We set out to find which of 8 crystals that contain magnesium has a band gap of 0.5 eV, within 0.1 eV, calculating the band gap with PBE in Quantum ESPRESSO 7.5 for one candidate at a time. Structural relaxation had already been carried out with LDA before these values were calculated. The following table lists the candidates together with their mean atomic mass, known in advance.

| candidate | mean atomic mass (u) |
|---|---|
| Mg2CdHg2Se5 (I-4m2) | 95.7 |
| Mg2CdHg2S5 (I-4m2) | 72.2 |
| MgZn4CdS6 (R3m) | 49.2 |
| Mg2CdHg2Te5 (I-4m2) | 120.0 |
| Mg3Cd5S8 (Pm) | 55.7 |
| MgZnO2 (P-4m2) | 30.4 |
| MgCuAg (Imma) | 65.2 |
| MgZnSe2 (P6_3mc) | 61.9 |

Earlier results for crystals that contain magnesium show that those with a higher mean atomic mass mostly have a smaller band gap, and this was used to guide the choice of candidates. A first calculation, for Mg2CdHg2S5, yielded a band gap of 1.0 eV. That was higher than wanted, so the search continued with Mg2CdHg2Se5, which has a higher mean atomic mass at 95.7 u. Its result was 0.5 eV. That matches the target of 0.5 eV, and the search was complete.